### Adjusting the biaxial strain in the (10-10) plane until SrGaGeH (P3m1) has the wanted in-plane stress

The task is to find the biaxial strain in the (10-10) plane at which SrGaGeH (P3m1) has an in-plane stress of 1.99 GPa, within 0.20 GPa. I use PET-OMat-S+D3(BJ) calculations in UPET for it. Keep in mind that the setup allows -2, -1, +1 and +2 % and nothing else.

Starting at -2 %, I get a value of -2.38 GPa. At this point the result is too low, and more stretching needs more tensile stress. That points to +1 %, and the run there gives 1.07 GPa. From the last two runs, a linear estimate gives about +1.8 %. The nearest available setting is +2 %, and there I get 2.02 GPa. This lies within the tolerance, so I stop the search.